Goal: find the biaxial strain in the (001) plane at which the density of Si2GeSn (Pmm2) is 4.136 g/cm³, give or take 0.004 g/cm³. The calculations are done with GFN1-xTB in tblite. Only a fixed set of settings is available for runs, namely 0, +1, +2 and +3 %.

Our first run is at 0 %, with a result of 4.166 g/cm³. Running +1 % next gives 4.134 g/cm³. The choice of side comes from the fact that stretching a crystal usually lowers its density, and the value before it was too high. The target of 4.136 g/cm³ is met within the tolerance, and the search ends here. If we interpolate between the runs, the value would be exactly 4.136 g/cm³ at about +0.94 %.